Selecting from crystals of space group I-4m2 by heat capacity at 300 K

Among 9 crystals of space group I-4m2, we look for a heat capacity at 300 K of 22.0 J/(K·mol of atoms), to within 0.2 J/(K·mol of atoms), running PET-OMAD-S in UPET for one candidate after another. Listed below: the known mean atomic mass of all candidates.

```
candidate	mean atomic mass (u)
Al2InAsP2	50.9
Ga2InAs3	79.8
LuScP2O8	34.2
ZnCd2Te3	112.2
SiGe5	65.2
Ga2InSb3	103.3
Al2BAsP2	33.6
Ga2InP3	57.9
AlGa2P3	43.2
```

Guiding the choice is a trend from earlier results for crystals of space group I-4m2: those with a higher mean atomic mass mostly have a higher heat capacity at 300 K.

For Ga2InP3, the first candidate, the heat capacity at 300 K is 22.3 J/(K·mol of atoms). Too high. Turning to a lower mean atomic mass, the next candidate is Al2InAsP2 (50.9 u), which gives 21.9 J/(K·mol of atoms). This is the crystal that was looked for. It meets 22.0 J/(K·mol of atoms), and the search needed two runs.